Which of 13 crystals of space group Fm-3m has an effective electron mass of 0.69 mₑ, within 0.02 mₑ? To find out, the effective electron mass is calculated for one candidate at a time with r2SCAN in VASP.

Before the search begins, it helps to recall the minimum direct gap of each candidate, which earlier calculations have already provided. These values are given in the following table.

```
candidate	minimum direct gap (eV)
LiTlCl3	1.7
Cs2SnI6	0.5
Ba2TaAsO6	2.6
Rb2NaSbCl6	3.6
K2SnI6	0.3
Rb2KInF6	6.4
Cs3As	1.5
Ba6GeO8	1.1
La2ScInO6	3.3
Cs2SnF6	6.7
Cs2SnCl6	3.2
ZrTiGe2O6	2.0
Cs2SnBr6	1.8
```

Among crystals of space group Fm-3m, a larger minimum direct gap has mostly gone together with a larger effective electron mass in earlier results, and the search uses this to decide which candidate to try.

1. Taking ZrTiGe2O6 first, we obtain 0.29 mₑ.
2. Since the value lies below the target, we turn to a crystal with a larger minimum direct gap, namely Rb2KInF6 with 6.4 eV, and obtain 0.56 mₑ.
3. Being below the target, the result points toward a larger minimum direct gap, so we calculate Cs2SnF6 (6.7 eV) and find 0.71 mₑ.

Because this result meets the target of 0.69 mₑ within the tolerance, this crystal is the one the search was after.